Which biaxial strain in the (100) plane puts the band gap of AlGaInP3 (Cm) at 1.49 eV, within 0.01 eV? Calculations with PBE in VASP settle it. Runs are only available at -0.75, 0, +0.75 and +1.5 %.

The first run, at 0 %, gives 1.47 eV. Too low, but one run can't show which way to move. A second run at +1.5 %: 1.30 eV.

That made it worse, so the next run is at -0.75 % on the other side, giving 1.49 eV. Close enough to 1.49 eV, so that ends the search after three runs.